Target mean nearest-neighbour distance of SrTiO3 (cubic perovskite): search over the biaxial strain in the (001) plane

At which biaxial strain in the (001) plane does SrTiO3 (cubic perovskite) reach a mean nearest-neighbour distance of 2.0888 Å, within 0.0020 Å? This is answered with PBEsol calculations in CP2K 2026.2. Only the settings -1.6, -0.8, 0, +0.8 and +1.6 % are available for calculation.

Starting at +0.8 %, the result is 2.1165 Å. The search has so far given a value that is too high. We used the fact that stretching a crystal usually moves its atoms apart to choose the next setting. That setting is -0.8 %. The result is 2.1011 Å. A straight line through the last two runs reaches the target at about -2.08 %. The nearest available setting is -1.6 %, which gives 2.0893 Å. The target is met within the tolerance. The search ends with this run.